Which of the 9 crystals that contain zinc reaches a mean nearest-neighbour distance of 2.5845 Å, within 0.0200 Å? The candidates are calculated in turn with PW91, using SIESTA. The candidates and their known mean atomic mass are as follows.

| candidate | mean atomic mass (u) |
|---|---|
| ZnHgS2 (P3m1) | 83 |
| MgZnGa4O8 (F-43m) | 35 |
| Cu2ZnSnS4 (I-4) | 55 |
| ZnCu2SnSe2S2 (C2) | 67 |
| ZnRe (CsCl type) | 126 |
| Zr4ZnPt (C2/m) | 104 |
| Mg6ZnCdO8 (Cm) | 28 |
| Zn2TeSe (P3m1) | 84 |
| Zn13Fe (C2/m) | 65 |

For crystals that contain zinc, earlier results indicate that a higher mean atomic mass mostly goes with a larger mean nearest-neighbour distance, and the choice of candidates is guided by this. We begin with MgZnGa4O8, which gives 2.0092 Å. This is too low, so a crystal with a higher mean atomic mass is chosen next: Zr4ZnPt, with a mean atomic mass of 104 u. It gives 2.9002 Å. According to a straight line through the last two points, the target lies at a mean atomic mass of about 80 u. The remaining candidate closest to this is ZnHgS2 (83 u), giving 2.4095 Å. A linear estimate from the last two results suggests a mean atomic mass of about 90 u. The closest remaining candidate is Zn2TeSe, at 84 u, which yields 2.5272 Å. The search is therefore concluded without a crystal that meets the target of 2.5845 Å. On the evidence collected and by the search rule, the mean atomic mass of the wanted crystal should lie between 84 u and 104 u. No candidate that has not yet been computed lies in this range. Of the crystals examined, Zn2TeSe came closest, with 2.5272 Å.